Search over 8 crystals of two elements. Target effective hole mass: 2.25 mₑ within 0.03 mₑ. Each candidate is a separate WC calculation in GPAW 26.7.0. Relaxation of the structures preceded these runs and used r2SCAN.

The following table gives the band gap of each candidate. All values come from earlier calculations.

```
candidate            band gap (eV)
IrAs2 (P2_1/c)               0.792
CdP2 (I4_122)                0.648
Si3N4 (P6_3/m)               4.211
Si13Ge (Cm)                  0.466
Be2C (antifluorite)          2.230
CaCl2 (rutile)               5.197
SnS2 (I-42d)                 1.839
Si9Pb (I-4)                  0.408
```

Guide for this search: among crystals of two elements, those with a larger band gap mostly have a larger effective hole mass. This comes from earlier results. Si3N4 is calculated first. It gives 1.00 mₑ. The value is too low, so the search moves to a larger band gap. CaCl2 has 5.197 eV, and its result is 2.25 mₑ. The target was 2.25 mₑ. This crystal meets it. No further candidates are needed.